## ZnO (zinc blende): mean nearest-neighbour distance as a function of pressure

The question is at which pressure the mean nearest-neighbour distance of ZnO (zinc blende) reaches 1.9471 Å, within 0.0020 Å. Calculations with PBEsol in GPAW answer it. Runs are available only at the following settings: 0, 3, 6, 9 and 12 GPa.

The search starts at 0 GPa. The value there is 1.9707 Å. It is known that pressure usually brings the atoms closer together. The value reached so far is too high. The next run therefore uses 6 GPa. Its result is 1.9459 Å. The result at 6 GPa is 1.9459 Å. This satisfies the target of 1.9471 Å. The search took two runs.